At which share of P replaced by As does the longitudinal speed of sound of AlB2SbP2 (P3m1) come to 6.79 km/s, within 0.06 km/s? I answered this with calculations using r2SCAN in the unnamed plane-wave code. Only 0, 25, 50, 75 and 100 % can be used as settings.

Starting at 25 %, I obtain 7.17 km/s.

The value is too high. Since one run alone does not indicate the direction, I tried 75 % next and obtained 6.57 km/s.

A linear estimate from the last two points gives about 57 %, so I chose the nearest available setting, 50 %. This yields 6.82 km/s.

This is within the tolerance of the target, so I stopped the search here.

The table below lists all runs described above, in the order in which I carried them out.

```
share replaced (%)  longitudinal speed of sound (km/s)
25                                                7.17
75                                                6.57
50                                                6.82
```